Among 11 crystals that contain barium, one with a formation energy of −2.65 eV/atom is sought, within 0.07 eV/atom. The candidates are calculated one by one with MACE-MPA-0 in MACE. For reference, the table gives the mean nearest-neighbour distance of all candidates. The numbers are from earlier calculations.

```
candidate   structure  mean nearest-neighbour distance (Å)
BaCaZrNbO6         Cm                                2.158
BaCaYAsO6       F-43m                                2.108
BaCd2Sb2        P-3m1                                3.050
BaGaBO4          Pnma                                1.696
BaZrO2            R3m                                2.194
BaLaBiCl8          C2                                2.900
Ba2ZrRuO6        C2/m                                2.205
BaSrHfNbO6     P4/nmm                                2.229
Ba3SnO          Pm-3m                                2.974
BaCaTa2O6       I-42m                                2.175
Ba2ZrPbO6      P4/mmm                                2.307
```

Among crystals that contain barium, a larger mean nearest-neighbour distance usually goes with a higher formation energy. The search uses this to pick the next candidate.

1. Candidate one is BaCaZrNbO6. Its calculated formation energy is −3.08 eV/atom.
2. The value is too low. The next crystal, Ba2ZrPbO6, has a larger mean nearest-neighbour distance of 2.307 Å. The result is −2.61 eV/atom.

The search is complete after two runs. This crystal meets the target.